# The biaxial strain in the (010) plane required for a given volume per atom of Si7Ge (Cm)

For Si7Ge (Cm), the biaxial strain in the (010) plane is sought at which the volume per atom equals 19.9 Å³, within 0.1 Å³. Calculations with Tersoff, carried out in LAMMPS, provide the answer. Calculations can be performed only at the following settings: -1.6, -0.8, 0, +0.8 and +1.6 %.

Starting at -0.8 %, one obtains 20.1 Å³. The next run uses -1.6 % and gives 19.9 Å³. This setting was chosen because the value so far was too high, and stretching a crystal usually gives it more volume. This result agrees with the target of 19.9 Å³ within the tolerance, and the search ends after two runs.